### Search among crystals that contain sulfur for a set effective hole mass

Task: find which of 13 crystals that contain sulfur has an effective hole mass of 0.67 mₑ, within 0.02 mₑ. The effective hole mass is calculated for one candidate at a time, with PBE in VASP 6.6.1.

The candidates and their minimum direct gap, as found in earlier calculations, are as follows.

| candidate | structure | minimum direct gap (eV) |
|---|---|---|
| In2HgS4 | P-42m | 1.056 |
| Mg3Zn2Hg3S8 | C2/m | 1.582 |
| BeCd2HgS4 | Pm | 1.002 |
| WSiGeS6 | P2 | 0.356 |
| Lu3CuTe2S3 | P-62m | 1.543 |
| Ba2ZnS3 | Pnma | 2.023 |
| Sb4Te3S3 | C2/m | 0.327 |
| Al4Te2SeS | Pm | 1.547 |
| BeCdSeS | Cm | 1.656 |
| AlInS3 | R-3 | 1.454 |
| GaCuSeS | Cc | 0.353 |
| MgZn5Se3S3 | P3m1 | 1.416 |
| Zn2CdS3 | P3m1 | 1.395 |

Earlier results on crystals that contain sulfur are used here. In that group, the effective hole mass is mostly larger where the minimum direct gap is larger.

First candidate: Sb4Te3S3. Its effective hole mass is 0.35 mₑ. Too low. Next is a crystal with a larger minimum direct gap: In2HgS4, at 1.056 eV. It gives 0.46 mₑ. Too low, so we look for a larger minimum direct gap. MgZn5Se3S3 has 1.416 eV. It gives 0.38 mₑ. The result for MgZn5Se3S3 moved away from the target, against the rule of thumb. The minimum direct gap does not decide alone. The search continues. Since the result falls short, Ba2ZnS3 is chosen for its larger minimum direct gap of 2.023 eV. Result: 0.68 mₑ. The target was 0.67 mₑ. This crystal meets it, so the search stops.